## Finding the strain along [0001] under uniaxial stress that gives AlIn6Sb7 (R3m) a target transverse strain

This search asks at which strain along [0001] under uniaxial stress the transverse strain of AlIn6Sb7 (R3m) reaches 0.26 %, within 0.05 %. PET-OMAD-S calculations in UPET 0.3.1 answer it. The data set contains runs at -2, -1, +1 and +2 % only.

Starting at +1 %, the calculation gives -0.25 %. Because the value is too low and a crystal that is stretched in one direction usually shrinks across it, the search chooses -2 % next. That run returns 0.52 %. The last two runs, joined by a straight line, point to about -1.0 %. The closest available setting, -1 %, gives 0.26 %. With this result inside the tolerance, the search is complete.